# Searching films that contain magnesium for a target ionisation energy

Among 14 films that contain magnesium, we searched for one with an ionisation energy of 6.564 eV, within 0.080 eV, calculating the ionisation energy with HSE06@PBE in GPAW 26.7.0 for one candidate at a time. All calculations used structures previously relaxed with PBE.

For each candidate, the band gap had been obtained in earlier calculations. These values are shown below.

| candidate | crystal structure | film | band gap (eV) |
|---|---|---|---|
| Mg6Te2SeS3(10-10) | P31m | 19.2 Å | 3.1 |
| MgCd2Se3(10-10) | P6_3mc | 7.5 Å | 2.4 |
| CaMgC4(010) | Cm | 3.7 Å | 4.7 |
| MgZnSe2(11-20) | R3m | 6.2 Å | 3.2 |
| MgSiO3(11-20) | R3c | 9.8 Å | 5.2 |
| Mg2PBr(11-20) | R3m | 12.7 Å | 1.7 |
| Mg2CdHgTe4(010) | Cm | 7.0 Å | 2.3 |
| MgZnO2(10-10) | R-3m | 4.4 Å | 2.5 |
| Mg2ZnCdO4(110) | P4mm | 6.6 Å | 2.5 |
| MgPbSeS(11-20) | R3m | 8.1 Å | 2.6 |
| Mg2AsI(11-20) | R3m | 6.7 Å | 2.0 |
| Mg2HF3(100) | – | 9 Å, H at the surface | 5.7 |
| MgO(001) | rock salt | 4.3 Å | 4.8 |
| MgZn3O4(010) | Cm | 6.6 Å | 3.5 |

For films that contain magnesium, earlier results indicated that the ionisation energy was mostly higher when the band gap was larger. The choice of candidates followed this trend.

The search started with MgSiO3(11-20) and obtained 7.815 eV. To lower the result, we selected MgZnSe2(11-20), whose band gap of 3.2 eV was smaller, and obtained 6.510 eV. This value fell within the tolerance, so the crystal was accepted and the search was concluded.